Which biaxial strain in the (100) plane brings GeO2 (rutile) to the wanted minimum direct gap

To find the biaxial strain in the (100) plane at which the minimum direct gap of GeO2 (rutile) comes to 2.705 eV (within 0.050 eV), I did a series of G0W0@PBE calculations with VASP. For the geometries, I used structures relaxed with PBE. Runs are possible at -1, 0, +1 and +2 % and at no setting in between.

At +1 %, the first result was 2.816 eV.

The value was above the target, so I added a run at +2 % to see the direction. That gave 2.566 eV. Neither of the adjacent settings +1 % and +2 % gets within the tolerance, although 2.705 eV lies between what they give. The best of them is +1 %, with 2.816 eV. By linear interpolation the target would be reached at about +1.4 %, which is not one of the available settings.